We search 15 crystals of space group Pmmm for a Fermi velocity of 9.749 ×10⁵ m/s, allowing 0.100 ×10⁵ m/s either way. One candidate at a time, the Fermi velocity is calculated with PBE in VASP 6.6.1. The table below gives the mean nearest-neighbour distance for each candidate, taken from earlier calculations.

| candidate | mean nearest-neighbour distance (Å) |
|---|---|
| TiAlCoIr | 2.61 |
| MnNi3 | 2.49 |
| Fe2CoAg | 2.48 |
| FeNiPt2 | 2.66 |
| Fe2CoPt | 2.54 |
| Nb2CoNi | 2.69 |
| TiNbSiGe | 2.63 |
| AlCo2Ni | 2.49 |
| TiCoCuPt | 2.59 |
| Ta2ZnGe | 2.85 |
| SrMnSO | 2.31 |
| AlInBi2 | 3.08 |
| MnRu3 | 2.63 |
| MnCuPd2 | 2.66 |
| Ni2CuIr | 2.57 |

When choosing among crystals of space group Pmmm, it helps that a larger mean nearest-neighbour distance has mostly gone with a higher Fermi velocity in earlier results for such crystals. We let this guide the search.

1. The first candidate is Nb2CoNi, and its Fermi velocity comes out at 3.643 ×10⁵ m/s.
2. We are too low, which points to a crystal with a larger mean nearest-neighbour distance. With 3.08 Å, AlInBi2 fits, and it gives 9.698 ×10⁵ m/s.

This crystal matches the target of 9.749 ×10⁵ m/s, so the search ends after two runs.